Adjusting the pressure to bring K4Cd2CS2 (P4/mmm) to a target volume per atom

K4Cd2CS2 (P4/mmm): which pressure gives a volume per atom of 27.4 Å³, to within 0.1 Å³? Calculations with PET-OMat-S in UPET should answer this. Only 0, 0.5, 1, 1.5 and 2 GPa can be run, and nothing else is available.

Began at 0 GPa and got 28.2 Å³. As the value is too high and pressure lowers the volume per atom, the search moves to 1 GPa. This gives 26.8 Å³. From a linear estimate the target lies at about 0.57 GPa. The run at 0.5 GPa, as near as is available, gives 27.4 Å³. That meets the target of 27.4 Å³ within tolerance. No further runs needed.